The question is which pressure brings the lattice parameter c of Sc2ZrPbO6 (R32) to 13.36 Å, within 0.04 Å. Calculations with PET-OMAD-S in UPET 0.3.1 answer it. Runs are possible only at 0, 4, 8, 12 and 16 GPa.

Starting at 0 GPa yields 13.76 Å.

So far the result is too high. Since pressure usually shortens the lattice parameters, the next setting is 4 GPa. It gave 13.55 Å.

The linear estimate from the last two runs is about 7.6 GPa. The closest setting on offer is 8 GPa. The result is 13.35 Å.

This meets the target of 13.36 Å within the tolerance. The search stops after three runs.